The target here is a band gap of 0.679 eV for MnCdTeSe (R3m), accepted within 0.006 eV. Runs at different values of the strain along [0001] under uniaxial stress are calculated with PBE+U in VASP 6.6.1 until one meets it. Before these calculations, the structures had been relaxed with a different method, PBEsol. Runs are available only at the following settings: -1, 0, +1 and +2 %.

The starting point is 0 %, and the result there is 0.645 eV.

The value so far is too low, but one run gives no direction. A second run at −1 % gives 0.680 eV. That is close enough to the target of 0.679 eV, and the search stops after two runs.